Choosing one of the crystals of space group F-43m by its net spin moment per atom

I tried to identify which of 11 crystals of space group F-43m has a net spin moment per atom matching 1.265 μB within 0.060 μB. For this I ran PBEsol calculations in FLEUR, one candidate at a time. Before these calculations, I had relaxed the crystal structures with PBE.

The following table shows the density of states near the Fermi level of the candidates, as known from earlier calculations.

```
candidate  DOS within 0.2 eV of the Fermi level (states/eV per atom)
MnCoNiGe                                                       0.940
CoNi2Mo                                                        1.173
MnCoNiSi                                                       0.919
MnCoNiPb                                                       0.862
GdCdHgPt                                                       0.599
GaNiPtRe                                                       1.213
GaFeNiPt                                                       0.994
MnCoNiSn                                                       0.871
Mn2FeCo                                                        1.112
AlCoAgRu                                                       1.079
FeCoPt2                                                        1.090
```

Among crystals of space group F-43m, a higher density of states near the Fermi level mostly goes with a smaller net spin moment per atom, according to earlier results. This helped me decide which candidate to try.

My first calculation was for MnCoNiGe, with a result of 1.196 μB. The value was too low. I therefore picked MnCoNiSi, with a lower density of states near the Fermi level of 0.919 states/eV per atom, and got 1.152 μB. The result for MnCoNiSi moved away from the target, against the rule of thumb, so the density of states near the Fermi level is clearly not all that matters. I continued the search anyway. Because the result was too low, I looked for a lower density of states near the Fermi level and chose MnCoNiSn at 0.871 states/eV per atom. I got 1.240 μB. So this is the crystal I was searching for, and I stopped at this point.